Which of 12 crystals that contain rubidium reaches a maximum zone-centre phonon frequency without LO shift of 98 cm⁻¹, within 10 cm⁻¹? We answer by computing candidates in turn with rev-vdW-DF2 in CP2K. The following table gives the known mean atomic mass for all candidates.

```
candidate            mean atomic mass (u)
Rb2Ca2BrCl5 (Cmmm)                  50.82
Cs3RbBr4 (Im-3m)                   100.48
Cs3RbCl4 (Im-3m)                    78.25
CsRbPdIBr5 (Imm2)                   94.58
RbLuO2 (R-3m)                       73.11
RbLiSe (P4/nmm)                     57.13
Rb2Sr2I3Cl3 (Pmmm)                  83.32
Rb2Ge2I3Cl3 (Pmmm)                  80.32
CsRbYTlCl6 (F-43m)                  72.44
CsRbTlSbCl6 (F-43m)                 75.72
Cs3RbI4 (Im-3m)                    123.97
CsRbTlBiCl6 (F-43m)                 84.44
```

The choice of candidates follows a trend in earlier results for crystals that contain rubidium. There, a higher mean atomic mass mostly comes with a lower maximum zone-centre phonon frequency without LO shift.

1. We compute RbLuO2 first and obtain 501 cm⁻¹.
2. Since the value is above the target, we try Cs3RbBr4, with a higher mean atomic mass of 100.48 u. This gives 97 cm⁻¹.

It matches 98 cm⁻¹ within the tolerance. The search ends after two runs.